**Setting the basal-plane phonon-limited resistivity at 300 K of Pt2Si (I4/mmm) by adjusting the biaxial strain in the (001) plane**

Using the unnamed code at the PBEsol level, I search for the biaxial strain in the (001) plane that brings the basal-plane phonon-limited resistivity at 300 K of Pt2Si (I4/mmm) to 4.52 μΩ cm, with a tolerance of 0.06 μΩ cm. I could only run calculations at -3, -1.5, 0 and +1.5 %, so the answer is restricted to these settings.

I start at -3 % and obtain 4.17 μΩ cm. My first result, obtained at one limit of the settings, was below the target. With only one direction left to explore, I ran -1.5 % next and obtained 4.55 μΩ cm. This is close enough to 4.52 μΩ cm to meet the tolerance, and I stopped there. Between the runs, interpolation gives about -1.62 % as the setting for exactly 4.52 μΩ cm.